**Crystals of space group Pnma screened for a given Debye temperature**

Which of 9 crystals of space group Pnma has a Debye temperature of 252.2 K, within 7.0 K? Candidates were calculated one at a time with MACE-MPA-0 in MACE. Each candidate's volume per atom, known from previous calculations, is shown in the table below.

| candidate | volume per atom (Å³) |
|---|---|
| MnCo2B | 9.6 |
| Ga2SiO5 | 11.7 |
| BaH2 | 18.3 |
| SrMgO2 | 14.3 |
| BaGaBO4 | 13.1 |
| YGaO3 | 11.4 |
| SrCaO2 | 16.3 |
| ZrGeO3 | 12.9 |
| HfTaSi | 17.4 |

Earlier results for crystals of space group Pnma showed that those with a larger volume per atom mostly had a lower Debye temperature. This guided the choice of candidates.

1. First, ZrGeO3 was calculated: 420.8 K.
2. Too high, so the search moved to a larger volume per atom, choosing HfTaSi at 17.4 Å³. It gave 365.6 K.
3. The result was too high. Next came BaH2, with a larger volume per atom of 18.3 Å³, which gave 252.4 K.

This was the crystal that was sought, and the search stopped after three runs.